The aim is to find, among 12 crystals that contain dysprosium, a crystal with a mean nearest-neighbour distance of 2.4009 Å, accepted within 0.0300 Å. Each candidate is calculated separately with PBEsol, using VASP. The candidates are listed below together with their mean atomic mass, which does not need to be calculated.

```
candidate,structure,mean atomic mass (u)
DyAuGe,P6_3mc,144.0
DyAlO3,R-3c,47.5
LaDyAl2O6,R32,45.1
DyFePt4,P-6m2,166.4
DyBi,rock salt,185.7
Dy2Hf2O7,Fd-3m,72.2
LiDyPd4,F-43m,99.2
Dy2CF2,P-3m1,75.0
DyYN2,P4/mmm,69.9
DyP,rock salt,96.7
DyVO4,I4_1/amd,46.2
Dy3AlN,Pm-3m,105.7
```

The choice of candidates is guided by earlier results for crystals that contain dysprosium: there, a higher mean atomic mass mostly comes with a larger mean nearest-neighbour distance. The first calculation is for DyP. Its mean nearest-neighbour distance comes out as 2.7891 Å. Since the value is too high, a candidate with a lower mean atomic mass is chosen next. This is DyAlO3, whose mean atomic mass is 47.5 u, and its result is 1.9583 Å. By a straight line through the two latest results, the target lies near a mean atomic mass of 73.7 u. So next is Dy2CF2, at 75.0 u: 2.3841 Å. This crystal is the one that was looked for, so the search ends here.